The target is a strain normal to the plane of 1.2 % ± 0.2 % for CoSi2 (fluorite). The biaxial strain in the (001) plane is varied and each setting is evaluated with PW91 in SIESTA 5.4.2. Calculations are available only at the following settings: -2, -1, +1 and +2 %.

At -2 %, the initial calculation yields 2.7 %. The current value is too high. Since a crystal that is stretched in a plane usually gets thinner across it, the next run uses -1 % and gives 1.3 %. As this is within tolerance of the target value, no further runs are needed.